Out of 12 crystals of space group R-3m that contain nitrogen, we wanted the one whose band gap is 3.054 eV, give or take 0.100 eV. Each candidate was calculated in turn with r2SCAN, using VASP. The crystal structures themselves had been relaxed beforehand with a different method, PBEsol. The table below gives the mean atomic mass of each candidate, which was known in advance.

| candidate | mean atomic mass (u) |
|---|---|
| YSc4N5 | 33.88 |
| Al2PN | 24.74 |
| Sc4AlN5 | 27.68 |
| YGaN2 | 46.66 |
| Hf3Sn3N8 | 71.69 |
| YAl4N5 | 26.69 |
| Si5GeN8 | 23.22 |
| Mn3PtN | 74.78 |
| Sn2NO | 66.86 |
| Zr2HfTi2N5 | 52.67 |
| Zr5CN4 | 52.42 |
| AlBN2 | 16.45 |

The choice is guided by earlier results for crystals of space group R-3m that contain nitrogen: in those, a higher mean atomic mass mostly came with a smaller band gap. Starting with Hf3Sn3N8, the calculated band gap is 2.382 eV. That is too low, so the next candidate should have a lower mean atomic mass: Sn2NO, with a mean atomic mass of 66.86 u. It gives 0.000 eV. The result for Sn2NO moved away from the target, against the rule of thumb, so the mean atomic mass is not all that counts. The search goes on. Since the value falls short, the next candidate is AlBN2, whose mean atomic mass of 16.45 u is lower. The result is 3.135 eV. This crystal is the answer, since its result is within the tolerance of the target.